The question is at which thickness of a film with (10-10) faces the density of states near the Fermi level of ZnNiSn2 (P-3m1) reaches 0.650 states/eV per atom, within 0.010 states/eV per atom. Calculations with PBEsol in VASP are used to answer it. The accessible settings are limited to 3.6, 7.2, 10.8 and 14.4 Å.

The first setting tried is 3.6 Å. It gives 0.679 states/eV per atom.

The first run used an extreme setting, and its value was too high. Only settings on one side therefore remain. The next run uses 7.2 Å. It gives 0.650 states/eV per atom.

This result is within the tolerance. No further run is needed.